## Screening crystals of space group P4/mbm by density

Aim: among 10 crystals of space group P4/mbm, find one with a density of 8.9 g/cm³, within 0.2 g/cm³. Candidates are calculated one by one with r2SCAN in GPAW.

The mean atomic mass of each candidate is already known and is listed below.

```
candidate  mean atomic mass (u)
Ca2Au2Pb                  136.3
Al3Ge2                     45.2
YB4                        26.4
ScAlO3                     24.0
Li2Sn5                     86.8
Li2Pb5                    150.0
FeRe2B2                    90.0
KSrI3                     101.5
LaB2C2                     36.9
Li3Ge2                     33.2
```

Among crystals of space group P4/mbm, a higher mean atomic mass has mostly gone with a higher density in earlier results. The search uses this as a guide, within crystals of space group P4/mbm.

1. First candidate: KSrI3. It gives 3.5 g/cm³.
2. Too low. The next candidate should have a higher mean atomic mass, so Li2Pb5 (150.0 u) is tried. It gives 9.3 g/cm³.
3. Joining the last two points with a straight line gives a mean atomic mass near 146.7 u. Ca2Au2Pb, with 136.3 u, is nearest among the rest and gives 9.0 g/cm³.

That result meets the target of 8.9 g/cm³, and the search stops after three runs.